Setting the mean nearest-neighbour distance of Co4Si3Ge (R3) through the biaxial strain in the (0001) plane

I search for the biaxial strain in the (0001) plane that gives Co4Si3Ge (R3) a mean nearest-neighbour distance of 2.2914 Å, within 0.0010 Å. The runs use PBEsol in SIESTA. The available runs cover -2.25, -1.5, -0.75 and 0 %, with nothing in between.

My first run is at 0 %. It gives 2.3175 Å. At this point the result is too high, and stretching a crystal usually moves its atoms apart. That points to -0.75 %, and the run there gives 2.3094 Å. Going by a straight line through the last two points, the target lies at about -2.42 %. So I take -2.25 %, the nearest setting, which gives 2.2914 Å. It falls within the tolerance, which ends the search after three runs.